At which biaxial strain in the (11-20) plane does the maximum zone-centre phonon frequency without LO shift of VGa3O7 (R3m) come to 1003 cm⁻¹, within 1 cm⁻¹? Calculations with r2SCAN in the unnamed code are used to answer this. The available settings were limited to -1, 0, +1 and +2 %.

With the setting at 0 %, the first result is 1014 cm⁻¹. A second run at −1 % is needed, because the value is too high and one point alone does not show the direction. It gives 1019 cm⁻¹. Drawing a straight line through the last two results puts the target at about +2.2 %. Of the available settings, +2 % is nearest, and it gives 1003 cm⁻¹. With this value inside the tolerance, the search stops after three runs.